**Which biaxial strain in the (001) plane gives Ge2SeS (Pm) the volume per atom we want?**

In this exercise, we look for the biaxial strain in the (001) plane at which Ge2SeS (Pm) has a volume per atom of 23.433 Å³, to within 0.050 Å³. The calculations use r2SCAN+rVV10 in the unnamed code. You can only run the calculation at the following settings: 0, +1, +2 and +3 %.

Our first run is at 0 %. The result is 22.493 Å³. At this point the result is too low, and stretching a crystal usually gives it more volume. The search therefore continues with +2 %, which yields 23.152 Å³. From a straight line through the last two points, the target should lie near +2.9 %. The closest setting we can use is +3 %, and there the result is 23.448 Å³. This is within the tolerance, so the search ends here.